We want to find the pressure at which WMoO6 (P4/mmm) has a density of 5.747 g/cm³, give or take 0.009 g/cm³. To get there we run PET-OMAD-S calculations in UPET. The settings we can run are 0, 2.5, 5 and 7.5 GPa, and those are the only ones available to us.

We begin at 0 GPa, which gives 5.690 g/cm³. The result is too low. It helps to recall that pressure raises the density. Following that, we try 2.5 GPa, which gives 5.752 g/cm³. That falls within the tolerance, so we are done.